Calculations in Quantum ESPRESSO 7.5 with PBE give the defect formation energy of one candidate at a time. The search covers 9 point defects in crystals that contain hydrogen. The target is 2.118 eV, within 0.100 eV. From earlier calculations, we already have the maximum shift of a host atom for each candidate:

| candidate | crystal structure | defect | max. shift of a host atom (Å) |
|---|---|---|---|
| ScHF2 | P4/mmm | Cu interstitial, cell of 33 atoms | 0.563 |
| NaHO | P2_1/m | H interstitial, cell of 25 atoms | 0.168 |
| LiFePHO5 | P-1 | O vacancy (site 1 of 5), cell of 35 atoms | 1.227 |
| CsH | CsCl type | Cs interstitial, cell of 33 atoms | 1.065 |
| ZrTiH2 | P-4m2 | H vacancy (next to 4 Ti), cell of 31 atoms | 0.086 |
| InHF2 | P4/mmm | H interstitial, cell of 33 atoms | 0.035 |
| FeH4Cl2O2 | C2/m | H vacancy, cell of 35 atoms | 0.268 |
| Zr4H7O | P-43m | Zr interstitial, cell of 25 atoms | 0.959 |
| ScHO2 | Pnma | H vacancy, cell of 31 atoms | 0.092 |

We can use a trend here. Earlier results for point defects in crystals that contain hydrogen show that the defect formation energy is mostly higher where the maximum shift of a host atom is larger. This points to the next candidate.

1. The search begins with the H vacancy in ZrTiH2. It gives 0.948 eV.
2. Below target, so the search turns to a larger maximum shift of a host atom. The H vacancy in FeH4Cl2O2 has 0.268 Å and gives 0.734 eV.
3. The result for the H vacancy in FeH4Cl2O2 moved away from the target. The rule of thumb failed here. Maximum shift of a host atom is not all that counts. The search goes on. We are below the target, so we go to the Cu interstitial in ScHF2, whose maximum shift of a host atom is larger at 0.563 Å. This gives 2.111 eV.

This is within the tolerance. It is the crystal we were looking for.